Which of 11 films that contain carbon has a net spin moment per atom of 0.691 μB, within 0.020 μB? The net spin moment per atom is calculated for one candidate at a time, with PBEsol in the unnamed code.

Earlier calculations give the density of states near the Fermi level for every candidate, as shown in the table.

| candidate | crystal structure | film | DOS within 0.2 eV of the Fermi level (states/eV per atom) |
|---|---|---|---|
| YMn2GeC(100) | Cmcm | 3.7 Å | 0.900 |
| Ti8V4C3O3(110) | – | 7 Å, V at the surface | 0.751 |
| Ti3CrCN3(010) | Cm | 7.5 Å | 0.451 |
| NbVC2(11-20) | P-6m2 | 5.9 Å | 0.563 |
| Zr2Ti3V10C10(11-20) | – | 7 Å, Zr at the surface | 0.678 |
| TiCrCN(11-20) | R3m | 5.9 Å | 0.697 |
| VWMo3C5(010) | – | 14 Å, V at the surface | 0.361 |
| Zr3VW2C6(11-20) | – | 9 Å, V at the surface | 0.369 |
| MnCoTeC(100) | Pmn2_1 | 7.4 Å | 0.774 |
| ZrCrCN(11-20) | P3m1 | 7.6 Å | 0.584 |
| Zr3MnCo2B3C3(100) | – | 10 Å, Mn at the surface | 0.503 |

Within films that contain carbon, those with a higher density of states near the Fermi level have mostly shown a larger net spin moment per atom in earlier results, and this guides the search.

The search begins with MnCoTeC(100). Its net spin moment per atom is 0.593 μB. To bring the value up, the search moves to a higher density of states near the Fermi level. With 0.900 states/eV per atom, YMn2GeC(100) is chosen, and it gives 0.701 μB. The result is close enough to 0.691 μB, so this crystal is the one the search was looking for.